**Setting the in-plane stress of InBSb2 (P3m1) by adjustment of biaxial strain in the (11-20) plane**

For InBSb2 (P3m1), the biaxial strain in the (11-20) plane is varied until the calculated in-plane stress equals 0.644 GPa within 0.100 GPa. All runs use MACE-MPA-0 in MACE. Only the following settings can be evaluated: -1.6, -0.8, +0.8 and +1.6 %.

An initial run is made at −0.8 % and gives −0.726 GPa. The value so far is too low. Since more stretching needs more tensile stress, the next run uses +1.6 %, which gives 1.259 GPa. A straight line through the last two runs reaches the target at about +0.86 %. The nearest available setting is +0.8 %, which gives 0.668 GPa. This is within the tolerance of the target, and the search ends.

The runs described above are listed below in the order in which they were made.

| strain (%) | in-plane stress (GPa) |
|---|---|
| −0.8 | −0.726 |
| 1.6 | 1.259 |
| 0.8 | 0.668 |